Among 15 crystals of the CdI2 type, find one with a Fermi velocity of 2.49 ×10⁵ m/s (tolerance 0.10 ×10⁵ m/s). Calculations: r2SCAN in GPAW, one candidate per run. Geometries come from an earlier relaxation with PBE+D3(BJ). The table gives the mean atomic mass, known beforehand for all candidates.

```
candidate  mean atomic mass (u)
TiSe2                      68.6
TaS2                       81.7
VS2                        38.4
NbTe2                     116.0
HfTe2                     144.6
CrBr2                      70.6
GeSe2                      76.9
MoS2                       53.4
ZrTe2                     115.5
SiTe2                      94.4
NbSe2                      83.6
VSe2                       69.6
MoSe2                      84.6
SnTe2                     124.6
PtTe2                     150.1
```

For crystals of the CdI2 type, previous calculations show mean atomic mass and Fermi velocity mostly rising together: a higher mean atomic mass, a higher Fermi velocity. The choice follows from that.

CrBr2 goes first and gives a Fermi velocity of 1.38 ×10⁵ m/s. As the value fell short of the target, SiTe2, whose mean atomic mass is higher at 94.4 u, was calculated next and gave 5.36 ×10⁵ m/s. A linear estimate from the last two points gives a mean atomic mass of about 77.2 u. GeSe2 (76.9 u) is nearest and gives 3.05 ×10⁵ m/s. The search stops here with no candidate found. Both the data so far and the guiding rule point to a mean atomic mass between 70.6 u and 76.9 u. No untried crystal has one in that range. The closest after three runs was the value for GeSe2, 3.05 ×10⁵ m/s.